For WMoSe2S2 (P3m1), the strain along [11-20] under uniaxial stress is sought at which the volume per atom comes to 18.57 Å³ (within 0.02 Å³). The runs use PET-OMat-S+D3(BJ) in UPET 0.3.1. Only the settings -2, -1, 0, +1 and +2 % are available for runs.

The search starts at 0 %, which gives 18.66 Å³. −2 % is chosen next, because the value is too high and stretching a crystal usually gives it more volume. It gives 18.44 Å³. By a straight line through the last two points, the target lies at about −0.8 %. −1 % is nearest and gives 18.56 Å³. The result is close enough to 18.57 Å³, and the search is complete after three runs.

The table lists every run, in order of execution.

| strain (%) | volume per atom (Å³) |
|---|---|
| 0 | 18.66 |
| −2 | 18.44 |
| −1 | 18.56 |